# Search for a prescribed Debye temperature among crystals of space group Cm

Using UPET with PET-OMat-S+D3(BJ), we screen 12 crystals of space group Cm one by one for a Debye temperature of 587.91 K within 20.00 K. Previously calculated volumes per atom of the candidates are given below.

| candidate | volume per atom (Å³) |
|---|---|
| Ga3InSbAs3 | 25.7 |
| Sc2GaIn2N5 | 11.5 |
| AlIn4AsP4 | 24.9 |
| AlGa3InAsP4 | 21.6 |
| AlGaIn4As3P3 | 25.1 |
| Cd3HgTe2SeS | 30.7 |
| GaIn5As6 | 27.6 |
| CdHg3Te3Se | 33.5 |
| Mg2ZnAl3Sb3Te3 | 30.2 |
| AlGaInN3 | 12.4 |
| Sc2Al2GaInN6 | 12.6 |
| Ti3VO8 | 12.0 |

Earlier results for crystals of space group Cm show that a larger volume per atom mostly goes with a lower Debye temperature, which guides the choice.

AlGaIn4As3P3 is tried first, with a Debye temperature of 287.89 K. The result falls short of the target. Next is Ti3VO8, with a smaller volume per atom of 12.0 Å³, which yields 576.69 K. This crystal fulfils the requirement, and the search is complete after two runs.